## Tuning the volume per atom of Si2Ge (Imma) by pressure

At which pressure does Si2Ge (Imma) reach a volume per atom of 20.19 Å³, within 0.06 Å³? We determine this by Tersoff calculations with LAMMPS. Keep in mind that calculations are possible at 0, 1.5, 3, 4.5 and 6 GPa and at no other settings.

We start at 0 GPa and obtain 20.85 Å³. Known from physics: pressure lowers the volume per atom. With the current value too high, the search moves to 1.5 GPa and obtains 20.51 Å³. Drawing a straight line through the last two results, we expect the target near 2.9 GPa. The closest setting we can use is 3 GPa. It gives 20.21 Å³. With this, the target of 20.19 Å³ is met within the tolerance, and the search stops.